### Tuning the uniaxial stress of As4TeSeS4 (Imm2) by strain along [100] under uniaxial stress

This experiment determines, with rev-vdW-DF2 in Quantum ESPRESSO 7.5, the strain along [100] under uniaxial stress at which As4TeSeS4 (Imm2) has a uniaxial stress within 0.20 GPa of 1.12 GPa. Calculations can be carried out at the following settings only: -3, -1.5, +1.5 and +3 %.

At +3 % the first result is 1.86 GPa. At this stage the result is too high, and more stretching needs more tensile stress. Setting +1.5 % is therefore run next. It gives 1.01 GPa.

The value is within the tolerance, which ends the search after two runs. An interpolation between runs places the exact value of 1.12 GPa at about +1.69 %.